Out of 8 films with (311) faces, which one has a surface energy of 2.161 J/m², within 0.050 J/m²? We calculate surface energy one candidate at a time with PBEsol in GPAW 26.7.0. Earlier calculations give us the mean nearest-neighbour distance for each candidate, listed here:

```
candidate   crystal structure    film  mean nearest-neighbour distance (Å)
Cu(311)                   fcc   9.7 Å                               2.4754
NiCu2(311)           fluorite  11.4 Å                               2.3165
Mo(311)                   bcc   6.6 Å                               2.5648
AuGe2(311)           fluorite   9.3 Å                               2.5843
Pt(311)                   fcc   5.9 Å                               2.5281
Ta(311)                   bcc   5.4 Å                               2.6681
Nb(311)                   bcc   4.5 Å                               2.6160
Rh(311)                   fcc   8.0 Å                               2.6077
```

Here's a helpful pattern: among films with (311) faces, the mean nearest-neighbour distance and the surface energy tend to rise together. A larger mean nearest-neighbour distance mostly means a higher surface energy.

Our first calculation is for Ta(311), and it gives 3.080 J/m². Too high. Next is Mo(311), whose mean nearest-neighbour distance is smaller at 2.5648 Å, and it gives 3.521 J/m². So Mo(311) took us further from the target, even though mean nearest-neighbour distance said otherwise. Mean nearest-neighbour distance is only a rough guide, and the search continues. Since the result is above the target, we pick Cu(311) with its smaller mean nearest-neighbour distance of 2.4754 Å. That gives 1.887 J/m². A linear estimate from the last two runs points to a mean nearest-neighbour distance of around 2.4904 Å. So next is Pt(311), at 2.5281 Å, and the result is 2.172 J/m². So the search stops here: this crystal is the one, found after four runs.